Tuning the in-plane stress of BaTiO3 (P4mm) by biaxial strain in the (110) plane

Calculations with r2SCAN in the unnamed plane-wave code are used to find a suitable biaxial strain in the (110) plane for BaTiO3 (P4mm). The target is an in-plane stress of 5.6 GPa. The tolerance is 0.7 GPa. Calculations are restricted to the settings -2.4, -1.2, +1.2 and +2.4 %.

A first calculation is made at -2.4 %. It returns -7.5 GPa. The current value is too low. It is known that more stretching needs more tensile stress. The search therefore moves to -1.2 %, which gives -3.5 GPa. The linear estimate through the two latest points is +1.5 %. Rounded to an available setting, this is +1.2 %. The calculation there gives 3.1 GPa. A linear estimate from the last two runs puts the target near +2.1 %. The closest setting that can be used is +2.4 %. It gives 5.9 GPa. This value lies within the tolerance. The search is complete after four runs.